Finding the strain along [111] under uniaxial stress that gives Cs2InAgCl6 (Fm-3m) a chosen uniaxial stress

The aim is a uniaxial stress of -0.3 GPa for Cs2InAgCl6 (Fm-3m), within 0.1 GPa, and the setting to vary is the strain along [111] under uniaxial stress. Each run is a MACE-MPA-0+D3(BJ) calculation in MACE 0.3.16. My calculations are limited to the following settings: -2, -1, +1 and +2 %.

I begin at +2 %, which gives 0.6 GPa. Since the value is too high and more stretching needs more tensile stress, I shift to -1 %. The result there is -0.3 GPa. That meets the target -0.3 GPa within the tolerance, and I stop.